Among 10 crystals of space group P-6m2, which one reaches a maximum zone-centre phonon frequency without LO shift of 225.8 cm⁻¹, within 20.0 cm⁻¹? Calculations with PET-MAD-S 1.6 in UPET go through them one at a time. For every candidate, earlier calculations provide the mean nearest-neighbour distance, listed below.

| candidate | mean nearest-neighbour distance (Å) |
|---|---|
| KSr2AsCl2 | 3.132 |
| TaNb2CN2 | 2.226 |
| TiAl2Rh | 2.615 |
| KSr2AsBr2 | 3.206 |
| Ge2Pb | 2.570 |
| InPd2Sb | 2.739 |
| KSr2AsI2 | 3.309 |
| ZnSiN2 | 1.807 |
| ZnAu5Pt6 | 2.757 |
| Ta2InSnS4 | 2.557 |

For crystals of space group P-6m2, earlier data suggest the mean nearest-neighbour distance and the maximum zone-centre phonon frequency without LO shift mostly move in opposite directions: a larger mean nearest-neighbour distance usually means a lower maximum zone-centre phonon frequency without LO shift. This steers the search.

For the first candidate, KSr2AsBr2, the calculated maximum zone-centre phonon frequency without LO shift is 192.5 cm⁻¹. Since the value falls short, we turn to KSr2AsCl2, with a smaller mean nearest-neighbour distance of 3.132 Å. The result is 206.5 cm⁻¹. This crystal meets the target, so the search is done.